Among 17 crystals that contain indium, one with a density of 6.0 g/cm³ (tolerance 0.2 g/cm³) is sought. Each candidate is calculated in turn at the LDA level in GPAW 26.7.0.

The mean atomic mass of each candidate is already known and is listed below.

| candidate | structure | mean atomic mass (u) |
|---|---|---|
| LuIn3 | Cu3Au type | 129.86 |
| GaInAsP | R3m | 72.61 |
| AlGa2InAs4 | P-4m2 | 72.62 |
| Ga3InSeS3 | P3m1 | 62.39 |
| GaInBi2 | P-4m2 | 150.63 |
| ZrHfIn | Ima2 | 128.18 |
| ScInN2 | P4/mmm | 46.95 |
| In3As2P | I-4m2 | 87.55 |
| In4SbAs2P | Pm | 95.23 |
| Sc3Ga3In2 | P-6m2 | 71.71 |
| InAlSb2 | P-4m2 | 96.33 |
| NaInSe2 | R-3m | 73.94 |
| In2Rh | antifluorite | 110.85 |
| In3Sb | Pmm2 | 116.55 |
| Cs2InBiF6 | Fm-3m | 70.36 |
| In2TeSe | R3m | 109.05 |
| Al3InSbP3 | Pmm2 | 51.31 |

In earlier results for crystals that contain indium, mean atomic mass and density mostly increase together. Candidates are chosen accordingly. First run: In4SbAs2P, with a density of 5.7 g/cm³. The result falls short of the target. The next candidate has a higher mean atomic mass: InAlSb2 (96.33 u), which gives 5.2 g/cm³. Contrary to expectation, InAlSb2 lies further from the target. Factors other than the mean atomic mass evidently matter, and the search goes on. Since the value is below the target, In2TeSe is chosen next for its higher mean atomic mass of 109.05 u. It yields 5.9 g/cm³. The crystal therefore matches the target, and no further candidates are needed.